Which of 11 films that contain silicon had a work function of 4.74 eV, within 0.03 eV? The work function was calculated for one candidate at a time with PBE in VASP 6.6.1. Previous calculations supplied the starting point, namely the mean nearest-neighbour distance of each candidate, listed here.

| candidate | crystal structure | film | mean nearest-neighbour distance (Å) |
|---|---|---|---|
| Al2Si(10-10) | CdI2 type | 17.2 Å | 2.710 |
| CoPtSiGe(100) | P2_1 | 14.4 Å | 2.374 |
| SiC(010) | Cm | 8.4 Å | 1.720 |
| Ni3CuSiSn(001) | – | 13 Å, Si at the surface | 2.446 |
| PdPtSi(100) | I-4m2 | 8.2 Å | 2.435 |
| Co2NiSiGe(11-20) | P-6m2 | 7.6 Å | 2.317 |
| Ta2NbSi6(001) | C222 | 19.8 Å | 2.590 |
| LaPd2Si2(100) | I4/mmm | 6.5 Å | 2.580 |
| SmPtSi3(100) | I4mm | 4.3 Å | 2.576 |
| NiPtSi2(110) | Pmc2_1 | 9.0 Å | 2.319 |
| WSiGe(010) | Cmcm | 4.0 Å | 2.519 |

Previous calculations on films that contain silicon had shown a tendency for the work function to be smaller when the mean nearest-neighbour distance was larger. That tendency guided which candidate came next.

1. The calculation for Ni3CuSiSn(001), the first candidate, gave 4.43 eV.
2. The value was too low, pointing to a smaller mean nearest-neighbour distance. The next candidate, Co2NiSiGe(11-20) with 2.317 Å, gave 4.76 eV.

The match was close enough to 4.74 eV, and the search among the crystals ended with this one.